Task: among 9 crystals that contain fluorine, find one with a band gap of 2.86 eV ± 0.20 eV. Candidates are calculated one by one with PBEsol+SOC in the unnamed plane-wave code. The candidates are listed with their known mean atomic masses:

| candidate | structure | mean atomic mass (u) |
|---|---|---|
| HgF2 | fluorite | 80 |
| BaLiF3 | cubic perovskite | 40 |
| TlCdF3 | cubic perovskite | 75 |
| CdF2 | fluorite | 50 |
| TlF | Pbcm | 112 |
| CsCaF3 | cubic perovskite | 46 |
| BaBrF | P4/nmm | 79 |
| BaFI | P4/nmm | 94 |
| SrF2 | fluorite | 42 |

For crystals that contain fluorine, a higher mean atomic mass has mostly been found together with a smaller band gap in earlier results. The next candidate was selected on this basis. HgF2 is calculated first: 0.38 eV. Since the result is too low, CdF2 follows, its mean atomic mass being lower at 50 u. It gives 2.99 eV. This matches the target within the tolerance, and the search ends with this crystal.